From 12 crystals of three elements, find one with an effective electron mass of 0.32 mₑ, to within 0.01 mₑ. Candidates are calculated singly with LDA in CP2K. All structures come from an earlier relaxation with r2SCAN, a different method.

The band gap of each candidate is known from earlier calculations:

```json
[
  {"candidate": "Mg2PCl", "structure": "P-6m2", "band gap (eV)": 0.74},
  {"candidate": "Al6Sb5P", "structure": "Pmm2", "band gap (eV)": 0.64},
  {"candidate": "Cd5SeS4", "structure": "Imm2", "band gap (eV)": 0.58},
  {"candidate": "ScIn5N6", "structure": "P3m1", "band gap (eV)": 0.30},
  {"candidate": "Al7GaP8", "structure": "Pm", "band gap (eV)": 1.68},
  {"candidate": "ScIn2N3", "structure": "P3m1", "band gap (eV)": 0.68},
  {"candidate": "Sc7AlN8", "structure": "Fmm2", "band gap (eV)": 0.48},
  {"candidate": "Si3Sn3N8", "structure": "Pm", "band gap (eV)": 1.65},
  {"candidate": "ZnSnO3", "structure": "R-3", "band gap (eV)": 1.33},
  {"candidate": "MgZn4O5", "structure": "R-3m", "band gap (eV)": 1.29},
  {"candidate": "Ga3B2N5", "structure": "I-4m2", "band gap (eV)": 2.97},
  {"candidate": "BiIO", "structure": "Pnma", "band gap (eV)": 1.71}
]
```

Among crystals of three elements, a larger band gap has mostly gone with a larger effective electron mass in earlier results, so the search uses this as a guide.

Starting with BiIO, the result is 0.45 mₑ.

That is too high, so a crystal with a smaller band gap comes next: Mg2PCl, with a band gap of 0.74 eV. It gives 0.26 mₑ.

Next comes MgZn4O5, whose band gap of 1.29 eV is nearest to 1.05 eV, where a straight line through the last two results reaches the target. It gives 0.22 mₑ.

This is a step in the wrong direction: MgZn4O5 does not follow the rule of thumb, showing that band gap is not the only factor. The search continues. Since the value is too low, the search moves to a larger band gap. The choice is Si3Sn3N8 (1.65 eV), which gives 0.32 mₑ.

Since this result meets the target within the tolerance, this crystal is the answer.